The aim here is to find which of 9 crystals that contain zinc has a band gap of 3.344 eV within 0.100 eV, calculating the band gap with PBE+D3 in CP2K for one candidate at a time. Each structure entered these calculations after a prior relaxation with PBE. Known values of the mean atomic mass for all candidates are collected in the following table.

```
candidate          mean atomic mass (u)
LiZnP2HO7 (P-1)                    20.6
Mg10ZnCdO12 (P-1)                  25.5
MgZnAl4O8 (F-43m)                  23.3
Mg3Zn4O7 (R3m)                     31.9
ZnAgP2HO7 (P-1)                    29.0
ZnCdTeSe (R3m)                     96.1
MgZnO2 (Pmn2_1)                    30.4
Mg5ZnO6 (C2/m)                     23.6
ZnHgPbTe3 (P3m1)                  142.7
```

The choice of candidates was guided by a trend seen earlier for crystals that contain zinc: where the mean atomic mass is higher, the band gap is mostly smaller. The first calculation, for ZnHgPbTe3, gives a band gap of 0.522 eV. As the result falls short of the target, Mg3Zn4O7, with a lower mean atomic mass of 31.9 u, is calculated next and gives 1.071 eV. Being too low, the result leads to LiZnP2HO7, a candidate with a lower mean atomic mass of 20.6 u. Its calculation gives 4.508 eV. Drawing a straight line through the last two points gives a mean atomic mass of roughly 24.4 u for the target, and the nearest remaining candidate, Mg5ZnO6 (23.6 u), yields 3.348 eV. The value is close enough to 3.344 eV to identify this crystal as the one sought, after four runs.